Calculations with PET-OMat-S, performed in UPET, are used to find the biaxial strain in the (001) plane at which ZnCd2HgSe4 (Cm) has a mean nearest-neighbour distance of 2.582 Å, allowing a deviation of 0.001 Å. Calculations are available only at the settings -2, -1, 0, +1 and +2 %.

The initial run is made at 0 % and gives 2.590 Å.

The value so far is too high. Since stretching a crystal usually moves its atoms apart, the next run used -1 %, which gave 2.582 Å. The result falls within the tolerance, which ends the search after two runs.